The question is at which shear strain between [11-20] and [1-100] the minimum direct gap of GaAs (wurtzite) reaches 1.04 eV, within 0.01 eV. Calculations with HSE06@PBE in GPAW 26.7.0 answer it. Structural relaxation had been carried out separately, with r2SCAN. Runs could be performed at 0, +2.25, +4.5 and +6.75 % and at no other settings.

A first calculation at 0 % gives 1.21 eV.

The first run, at the extreme end of the available settings, gives a value above the target, so only the settings on one side remain. The next is +4.5 %, which gives 1.04 eV.

The result meets the target of 1.04 eV within the tolerance, so the search stops here.